Setting the band gap of CsF (rock salt) by adjusting the biaxial strain in the (001) plane

The question here is at which biaxial strain in the (001) plane the band gap of CsF (rock salt) reaches 7.22 eV, to within 0.01 eV. We answer it with HSE06@PBE calculations in GPAW. The crystal structures were relaxed beforehand with r2SCAN. Any answer must be taken from the settings that can actually be run, which are 0, +0.75, +1.5 and +2.25 %.

Starting at 0 %, the result is 7.39 eV. The first run used the setting at one end of the range, and its value came out too high. That leaves only the settings on one side, so +1.5 % is tried next. It gives 7.26 eV. A linear estimate from the last two runs gives about +1.96 %. The nearest setting we can use is +2.25 %, and it yields 7.20 eV. The target of 7.22 eV sits between the values for the adjacent settings +1.5 % and +2.25 %, and neither lies within the tolerance. The search therefore stops with no setting found. The best of the two is +2.25 %, at 7.20 eV, and linear interpolation suggests the target would be reached at about +2.00 %.

Here is the full list of runs from this section, in the order they were run.

| strain (%) | band gap (eV) |
|---|---|
| 0 | 7.39 |
| 1.5 | 7.26 |
| 2.25 | 7.20 |